At which strain along [100] under uniaxial stress does the density of HfTaNbN3 (P2_1/m) reach 12.65 g/cm³, within 0.01 g/cm³? This question is answered by calculations with PBEsol in VASP. Only the settings -2.4, -1.6, -0.8 and 0 % can be used in the calculations.

A first calculation is made at -1.6 %. The result is 12.73 g/cm³.

The value obtained so far is too high. Since stretching a crystal usually lowers its density, the next run uses 0 %, which gives 12.65 g/cm³. This agrees with the target of 12.65 g/cm³ within the tolerance, which concludes the search after two runs.